### Which of the crystals of space group Cmc2_1 has the wanted band gap

Which of 10 crystals of space group Cmc2_1 has a band gap of 3.38 eV, within 0.20 eV? Calculations in VASP with LAK answer this, one candidate after another. The structures used here were not relaxed with the same method. Their relaxation had been done with r2SCAN. The table below lists the mean atomic mass of each candidate. These values are already known.

| candidate | mean atomic mass (u) |
|---|---|
| Pd3PtSi4 | 78 |
| Li2GeO3 | 22 |
| Al3As2N | 41 |
| MoP2 | 53 |
| WAs2 | 111 |
| Mg3Zr2O7 | 31 |
| Zn2CdO3 | 49 |
| Mg3Ti2O7 | 23 |
| Zn2CdSe3 | 80 |
| Mg3Hf2O7 | 45 |

Within crystals of space group Cmc2_1, crystals with a higher mean atomic mass mostly show a smaller band gap. This comes from earlier results. It guides which candidate we try.

The search begins with Al3As2N, which gives 2.30 eV.

Since the result is too low, the next candidate has a lower mean atomic mass. It is Mg3Ti2O7, whose mean atomic mass is 23 u. The calculation gives 3.46 eV.

This crystal meets the target within the tolerance. No further candidates are needed.